For HfNbGe4 (F222), find the biaxial strain in the (001) plane that gives a strain normal to the plane of 0.9 %, to within 0.1 %. You compute each setting with PBE in CP2K 2026.2. You can run the calculation only at -3, -1.5, +1.5 and +3 %.

You start at +3 % and obtain -1.2 %. So far the result is too low. We know that a crystal that is stretched in a plane usually gets thinner across it. This tells us which side to search, and the next run uses +1.5 %, which gives -0.7 %.

Drawing a straight line through the last two results puts the target near -3.3 %. The run at -3 %, the nearest setting, gives 1.6 %. A straight line through the last two runs reaches the target at about -1.6 %. The nearest available setting is -1.5 %, which gives 0.9 %. That meets the target within the tolerance. The search ends here, after four runs.